We want to find the biaxial strain in the (001) plane at which ZrHf3O8 (Amm2) has a minimum direct gap of 6.48 eV, within 0.03 eV. To find it, we use calculations with G0W0@HSE06, carried out in VASP 6.6.1. Before these calculations, the structures had been relaxed with another method, r2SCAN. Calculations are available only at the following settings: 0, +1, +2 and +3 %.

Our starting point is 0 %, which gives 6.62 eV.

Since the first run already sat at one end of the range of settings and its value was too high, the remaining candidates all lie on one side of it. Of these, +1 % comes next, and it gives 6.48 eV.

With this, the target of 6.48 eV is met within the tolerance, and the search is complete.